Calculations with G0W0@HSE06, performed in VASP, are used to determine the strain along [010] under uniaxial stress at which V2MoO8 (Cmm2) attains a minimum direct gap of 3.19 eV, to within 0.01 eV. Relaxation of the crystal structures was carried out in advance with r2SCAN. The set of settings at which calculations were possible is limited to -2.25, -1.5, -0.75 and 0 %.

The first calculation, at -1.5 %, gives 3.13 eV.

Being too low, the first value calls for a second run, since the appropriate direction cannot be inferred from one result. At -2.25 %, the value is 3.19 eV. The result is therefore within the tolerance, and the search concludes.